The task is to find the pressure at which RuSi (P2_13) has a volume per atom of 13.16 Å³, to within 0.02 Å³. The calculations use PET-OMat-S in UPET. Only the following settings are available for runs: 0, 1.5, 3, 4.5 and 6 GPa.

At 0 GPa, the starting point, the result is 13.26 Å³. Our current result is too high. We know that pressure lowers the volume per atom, and this tells us to move to 1.5 GPa. There the value is 13.16 Å³. Since this is within the tolerance, the search is finished after two runs.